This memo sets out a search for the biaxial strain in the (100) plane giving BaCa2PbO (P4/mmm) a mean nearest-neighbour distance of 2.7630 Å within 0.0004 Å, using PBE calculations in VASP 6.6.1. Only the settings -0.5, 0, +0.5 and +1 % are available for calculation.

At 0 % the result is 2.7602 Å.

Because stretching a crystal usually moves its atoms apart, a value that is too low points towards +0.5 %. That setting is run next and yields 2.7614 Å.

A straight line through the last two runs suggests +1.17 %. The nearest setting that can be used is +1 %, giving 2.7629 Å.

This meets the target of 2.7630 Å within tolerance. The search is complete after three runs.

For reference, all runs are tabulated below in chronological order.

```json
[
  {"strain (%)": 0, "mean nearest-neighbour distance (Å)": 2.7602},
  {"strain (%)": 0.5, "mean nearest-neighbour distance (Å)": 2.7614},
  {"strain (%)": 1, "mean nearest-neighbour distance (Å)": 2.7629}
]
```